# Band gap of ZnO (wurtzite) as a function of isotropic strain

The workflow varies the isotropic strain for ZnO (wurtzite). It stops when the calculated band gap is within 0.01 eV of 0.69 eV. All runs use PBE in the unnamed plane-wave code. Only the settings 0, +0.6, +1.2, +1.8 and +3 % are available for runs.

The search starts at +1.8 %. The result is 0.66 eV. Since the value is too low, the setting has to change. Which way to change it is unknown after one run. The run at +3 % gives 0.61 eV. The linear estimate through the two latest points is +1.08 %. Rounded to an available setting, this is +1.2 %. The calculation there gives 0.69 eV. The result matches the target of 0.69 eV within the tolerance. No further runs are needed.